At what thickness of a film with (11-20) faces does the band gap of AlBPN (P3m1) come to 2.316 eV, within a tolerance of 0.020 eV? Calculations with HSE06@PBE in GPAW are used to find out. Before these calculations, each structure was relaxed with r2SCAN. For this question the available runs cover 6.3, 7.9, 9.5 and 11.1 Å only.

The first run, at 9.5 Å, gives 2.408 eV. The value is too high so far, and with a single data point the direction is not yet known. The second run, at 7.9 Å, comes out at 2.505 eV.

Since the step led away from the target, the next setting, 11.1 Å, lies on the opposite side. It gives 2.320 eV. This result lies within the tolerance, and the search ends.